The question is at which share of Ir replaced by Rh the bulk modulus of AlIr (CsCl type) reaches 241.1 GPa, within 2.0 GPa, and PBEsol calculations in VASP 6.6.1 are used to find it. Runs are only possible at 0, 25, 50, 75 and 100 %, so the answer has to come from one of those settings.

A first calculation at 75 % comes out at 222.0 GPa. The result lies below the target, and a second run at 50 % is needed to see which way the value moves. It comes out at 230.2 GPa. From a straight line through the last two runs, the target should be met at around 17 %. The closest setting is 25 %, and it gives 239.9 GPa. That meets the target within the tolerance, so we can stop here.